Which of the 11 cadmium-doped crystals reaches a substitution energy of 1.149 eV, within 0.100 eV? We answer this by calculating candidates one at a time with LDA in VASP.

Below are the values of distance to the site's neighbours for all candidates, as obtained in earlier calculations.

| candidate | crystal structure | defect | mean distance to neighbours (Å) |
|---|---|---|---|
| GaIn2AsP2 | P3m1 | Cd-doped, cell of 24 atoms | 2.5565 |
| Al2In2Sb3As | R3m | Cd-doped, cell of 32 atoms | 2.7030 |
| BaMg14Ga | Amm2 | Cd-doped, cell of 32 atoms | 3.1419 |
| GaIn2N3 | P3m1 | Cd-doped, cell of 36 atoms | 2.2512 |
| Ag3Bi | Cu3Au type | Cd-doped, cell of 32 atoms | 2.9063 |
| TiAlRu2 | Heusler | Cd-doped, cell of 32 atoms | 2.6703 |
| AlIn3O6 | R3 | Cd-doped, cell of 40 atoms | 2.2517 |
| LiAlO2 | R-3m | Cd-doped, cell of 64 atoms | 2.2700 |
| Al2AsP | P3m1 | Cd-doped, cell of 36 atoms | 2.5552 |
| GaIn5P6 | Pm | Cd-doped, cell of 24 atoms | 2.4965 |
| AlCu6Ir | R-3m | Cd-doped, cell of 32 atoms | 2.5520 |

We let earlier results guide the search. For cadmium-doped crystals, those with a larger distance to the site's neighbours have mostly shown a lower substitution energy.

The search begins with Cd-doped Al2In2Sb3As, with a substitution energy of 0.352 eV.

Too low. We therefore moved to a smaller distance to the site's neighbours and took Cd-doped Al2AsP, with 2.5552 Å. It yields 1.627 eV.

Drawing a straight line through the last two results, we expect the target at a distance to the site's neighbours of roughly 2.6106 Å. Cd-doped GaIn2AsP2, with 2.5565 Å, is the nearest remaining candidate and gives 1.107 eV.

This crystal is the one we were looking for, so the search stops here.